Which of 15 crystals of space group I-4 has a band gap of 1.71 eV, within 0.10 eV? This is found by calculations with LDA in GPAW 26.7.0, one candidate at a time. For each candidate, volume per atom has already been calculated. The results are given in the table.

| candidate | volume per atom (Å³) |
|---|---|
| YInAg2Se4 | 27.2 |
| HfSi5N8 | 10.3 |
| In4Sb2AsP | 29.3 |
| YTaSi2O8 | 9.6 |
| ZnAl2Te4 | 28.8 |
| AlCuHg2Se4 | 24.0 |
| ZrSi5N8 | 10.3 |
| GaInCu2Se4 | 22.1 |
| Ga2HgS4 | 21.6 |
| SrCaTaGaO6 | 11.6 |
| YTaSiGeO8 | 10.0 |
| MgCdGe2P4 | 21.5 |
| Mg2SiPbP4 | 22.8 |
| TiHg2Se4 | 25.4 |
| Al2CuAgS4 | 18.8 |

For crystals of space group I-4, earlier results indicate that a larger volume per atom mostly goes with a smaller band gap. The candidates are chosen with this in mind.

The search begins with TiHg2Se4. It gives 0.47 eV. The value is too low. The next candidate, Al2CuAgS4, has a smaller volume per atom (18.8 Å³). For it, 1.71 eV is obtained. This crystal meets the requirement. The search is finished after two runs.